The goal is to find the pressure that gives GaInP2 (P3m1) a band gap of 0.655 eV, within 0.004 eV. Calculations with LDA in GPAW 26.7.0 are used for this. The calculations can only be done at 0, 0.5, 1 and 1.5 GPa.

I started at 0 GPa. This gives 0.627 eV. The first result, taken at the outermost setting, was under the target. The search can only move one way from there, so 1 GPa followed, giving 0.682 eV.

The last two runs define a straight line. This line reaches the target at roughly 0.51 GPa. The run at the nearest setting, 0.5 GPa, gives 0.655 eV. The target of 0.655 eV is met within the tolerance. The search took three runs.

The next table summarizes the runs. Each row is one run, in the order it was made.

```
pressure (GPa)	band gap (eV)
0	0.627
1	0.682
0.5	0.655
```